The question is which strain along [001] under uniaxial stress brings the volume per atom of NbW (Amm2) to 16.451 Å³, with a tolerance of 0.007 Å³. It is answered with PBEsol calculations in VASP 6.6.1. Results can be obtained for -1.6, -0.8, 0, +0.8 and +1.6 %, and for no setting in between or beyond.

The search begins at +1.6 %, which gives 16.531 Å³. The last result is too high. Given that stretching a crystal usually gives it more volume, the search moves to 0 %. This setting yields 16.455 Å³. This run is within the tolerance. No further settings are tried.